## Which of the crystals that contain gold has the wanted maximum zone-centre phonon frequency without LO shift?

Out of 12 crystals that contain gold, which one has a maximum zone-centre phonon frequency without LO shift of 127 cm⁻¹ (within 9 cm⁻¹)? To find out, we calculated the maximum zone-centre phonon frequency without LO shift for the candidates one after the other, using MACE-MPA-0 in MACE 0.3.16.

Here are the volumes per atom of all the candidates, as found in earlier calculations.

<table>
<tr><th>candidate</th><th>volume per atom (Å³)</th></tr>
<tr><td>NbAg2AuO4 (P-6m2)</td><td>14.774</td></tr>
<tr><td>In4Au (Ccce)</td><td>25.670</td></tr>
<tr><td>Mg2ZnAu3 (R-3m)</td><td>18.745</td></tr>
<tr><td>NiAu2PtSi4 (Pm)</td><td>16.560</td></tr>
<tr><td>AlAu2 (I4/mmm)</td><td>16.933</td></tr>
<tr><td>FeCo2Ni4Au (Pmm2)</td><td>12.032</td></tr>
<tr><td>AgAuBi8 (C222)</td><td>30.464</td></tr>
<tr><td>AgAuRh2 (P2/m)</td><td>15.873</td></tr>
<tr><td>TiAu (CsCl type)</td><td>17.485</td></tr>
<tr><td>Au4SiGeSb4 (Amm2)</td><td>24.315</td></tr>
<tr><td>In2Au4Pd3Sb3 (P3m1)</td><td>23.700</td></tr>
<tr><td>Zr2AuRhSn2 (R3m)</td><td>22.256</td></tr>
</table>

For crystals that contain gold, a larger volume per atom usually goes along with a lower maximum zone-centre phonon frequency without LO shift, based on earlier results. This helped us choose the next candidate.

First we calculated NiAu2PtSi4: 350 cm⁻¹.

The value is above the target, so we picked In2Au4Pd3Sb3, which has a larger volume per atom (23.700 Å³). Its result is 164 cm⁻¹.

The linear estimate from the last two results is a volume per atom of about 25.120 Å³. We chose In4Au, the nearest of those left at 25.670 Å³, and got 126 cm⁻¹.

In4Au gives 126 cm⁻¹, which meets the target. Altogether this took three runs.